There are 9 crystals of space group I4/mcm to choose from. We want one whose refractive index is 1.3, within 0.1, and we calculate one candidate at a time with PBE in VASP. The band gap of each candidate has been calculated before. These results are collected below.

| candidate | band gap (eV) |
|---|---|
| KHF2 | 6.902 |
| LaAlO3 | 3.566 |
| GaBiO3 | 1.333 |
| PbTiO3 | 1.592 |
| SrZrO3 | 3.641 |
| LuAlO3 | 4.050 |
| CaTiO3 | 2.277 |
| SrTiO3 | 1.880 |
| SrHfO3 | 4.066 |

Among crystals of space group I4/mcm, a larger band gap has mostly gone with a lower refractive index in earlier results. This helps us decide which candidate to try.

We begin with SrZrO3. Its refractive index comes out as 2.1.

Too high. To bring the value down, we move to a larger band gap. The next candidate is SrHfO3 with 4.066 eV, and it gives 2.1.

That is too high, so next we pick a crystal with a larger band gap: KHF2, at 6.902 eV. It gives 1.4.

The result lies within the tolerance, so we have found the crystal we wanted after three runs.